Among 10 crystals of four elements, the aim was to find one with a minimum optical phonon frequency of 22 cm⁻¹, within 4 cm⁻¹. Each candidate was calculated separately with PBEsol in the unnamed code.

The following table gives the bulk modulus of the candidates, which had been calculated earlier.

<table>
<tr><th>candidate</th><th>bulk modulus (GPa)</th></tr>
<tr><td>Ca2LaRuO6 (R-3)</td><td>128</td></tr>
<tr><td>HfTaV2Ge2 (P4mm)</td><td>187</td></tr>
<tr><td>Si3Ge6SnPb2 (P31m)</td><td>58</td></tr>
<tr><td>TaAlCoIr (P4mm)</td><td>243</td></tr>
<tr><td>MgZn5Te5S (P3m1)</td><td>49</td></tr>
<tr><td>Mg2Cd4SeS5 (P3m1)</td><td>58</td></tr>
<tr><td>Ga2CuPSe2 (I-4m2)</td><td>75</td></tr>
<tr><td>Sc2SiGeO7 (Cm)</td><td>148</td></tr>
<tr><td>AlIn5As3P3 (P3m1)</td><td>63</td></tr>
<tr><td>In2CuPSe2 (I-4m2)</td><td>64</td></tr>
</table>

Earlier results for crystals of four elements showed that those with a higher bulk modulus mostly had a higher minimum optical phonon frequency, and this was used to guide the choice of candidates.

For the first candidate, Si3Ge6SnPb2, the minimum optical phonon frequency was 38 cm⁻¹. Since the result was above the target, I moved to a lower bulk modulus and took MgZn5Te5S (49 GPa). This gave 23 cm⁻¹. This was the crystal that was being looked for, so the search ended.